For Co3NiSi8 (R-3m), the in-plane stress is to reach −2.841 GPa, within 0.600 GPa. The biaxial strain in the (10-10) plane needed for this is found with PBE calculations in VASP. The available runs are limited to -2, -1, +1 and +2 %.

A first run is made at +1 %. The result is 2.708 GPa. So far the value is too high. It is known that more stretching needs more tensile stress. The search therefore moves to −2 %, which gives −6.186 GPa. By a linear estimate from the last two runs, the target lies at about −0.9 %. The next run is at −1 %, the closest setting. It gives −2.951 GPa. That is within the tolerance, so no further run is needed.